The target is a lattice thermal conductivity at 300 K of 1833.08 W/(m K) within 4.00 W/(m K). Candidates are 10 crystals of space group P6_3/mmc, calculated successively with PBEsol in VASP.

Each candidate's transverse speed of sound, taken from earlier calculations, is listed in the table.

```
candidate  transverse speed of sound (km/s)
ScN                                     4.4
LiNbS2                                  3.8
NaNbS2                                  3.5
LiNbO2                                  4.3
GaCuO2                                  3.1
Ge                                      3.0
MoN2                                    5.5
InCuO2                                  2.4
NaNbSe2                                 2.7
C                                      12.3
```

Guided by earlier results, in which crystals of space group P6_3/mmc with a higher transverse speed of sound mostly show a higher lattice thermal conductivity at 300 K, the search proceeds accordingly.

We start with ScN, whose lattice thermal conductivity at 300 K comes out as 74.21 W/(m K).

This is too low, so a crystal with a higher transverse speed of sound follows: C (12.3 km/s), giving 1830.70 W/(m K).

This crystal meets the target of 1833.08 W/(m K), ending the search after two runs.